The task is to find, among 11 crystals that contain phosphorus, one with a density of 3.275 g/cm³, give or take 0.200 g/cm³. Candidates are calculated one by one with r2SCAN in VASP 6.6.1.

For every candidate, the mean atomic mass is known in advance:

```
candidate,structure,mean atomic mass (u)
LaPd2P2,I4/mmm,82.7
ZrP,rock salt,61.1
Ga2BAs2P,Imm2,55.2
SrMg2AsP,P3m1,48.4
WP2,C2/m,81.9
MgGeP2,P-4m2,39.7
In3AsP2,P3m1,80.2
LaP,NiAs type,84.9
Ga4B2SbAsP4,C222,51.8
In5Sb2AsP2,Cm,95.4
Al2Tl2SbAsP2,Pm,90.2
```

The choice is guided by what earlier results show for crystals that contain phosphorus: those with a higher mean atomic mass mostly also have a higher density.

The first candidate is In3AsP2, with a density of 5.004 g/cm³. The last result is too high. Going to a lower mean atomic mass means ZrP, with 61.1 u, and its result is 5.483 g/cm³. Contrary to the rule of thumb, ZrP takes us further from the target, a reminder that the mean atomic mass is not the whole story. We carry on. To bring the value down, the next choice has a lower mean atomic mass: MgGeP2, at 39.7 u, giving 3.013 g/cm³. A linear estimate from the two latest results places the target at about 42.0 u in mean atomic mass. SrMg2AsP, at 48.4 u, is the closest remaining candidate, giving 3.340 g/cm³. That settles it: this is the crystal that meets the target of 3.275 g/cm³.